## Finding the strain along [001] under uniaxial stress at which MgZn2Se3 (Imm2) reaches a target band gap

For MgZn2Se3 (Imm2), which strain along [001] under uniaxial stress brings the band gap to 2.216 eV? We accept a result within 0.007 eV. Calculations are done with r2SCAN, using VASP. Runs are possible only at 0, +1.5, +3 and +4.5 %.

At +4.5 %, the first run gives 2.164 eV. As the first run was made at an end of the range and fell short, there is just one direction left to explore. Trying +3 % gives 2.214 eV. The target of 2.216 eV is met at +3 %, with 2.214 eV.